The pressure that gives Ga4AsP3 (Amm2) a chosen lattice parameter c

This entry records a search for the pressure at which Ga4AsP3 (Amm2) attains a lattice parameter c of 11.254 Å to within 0.010 Å, using GFN1-xTB in tblite 0.8.0. Calculations for this entry are available only at 0, 1.5, 3 and 6 GPa.

At 0 GPa, the starting point, the calculation yields 11.342 Å. Given that pressure usually shortens the lattice parameters, a result that is too high calls for a move toward 3 GPa. The run there gives 11.174 Å. A straight line through the last two runs reaches the target at about 1.6 GPa. The nearest available setting is 1.5 GPa, which gives 11.260 Å. This result lies within the tolerance, and the search ends.

The following table gathers all of these runs in the order in which they were carried out.

| pressure (GPa) | c (Å) |
|---|---|
| 0 | 11.342 |
| 3 | 11.174 |
| 1.5 | 11.260 |